## Locating a wanted band gap among crystals that contain cadmium

Which of the 9 crystals that contain cadmium reaches a band gap of 2.860 eV, within 0.100 eV, follows from calculations with mBJ in VASP, run for one candidate at a time. The calculations use crystal structures relaxed beforehand with another method, PBEsol. Each candidate comes with a known mean atomic mass, given below.

```
candidate,mean atomic mass (u)
CdSe2O5 (C2/c),43.79
HgCdTe2 (R3m),142.05
Mg2Zn4CdSnO8 (P1),41.83
ZnCdO2 (P-4m2),52.45
BeCdF4 (Cmmm),32.90
ZrCdO3 (R3c),50.33
CsCdCl3 (cubic perovskite),70.33
CdGeN2 (R-3m),53.26
Cd4SiS6 (Cc),60.92
```

In earlier results for crystals that contain cadmium, the band gap is mostly smaller when the mean atomic mass is higher. The candidates are chosen with this in mind.

1. The search starts with CdGeN2, whose band gap comes out at 1.322 eV.
2. Too low. A candidate with a lower mean atomic mass follows, namely Mg2Zn4CdSnO8 at 41.83 u, and yields 1.759 eV.
3. That is too low, so the next candidate has a lower mean atomic mass: BeCdF4, with a mean atomic mass of 32.90 u. It gives 7.082 eV.

After three runs, the search stops with no crystal found. The results and the guiding rule give the wanted crystal a mean atomic mass between 32.90 u and 41.83 u, yet none of the untried candidates lies there. Mg2Zn4CdSnO8 comes closest, with 1.759 eV.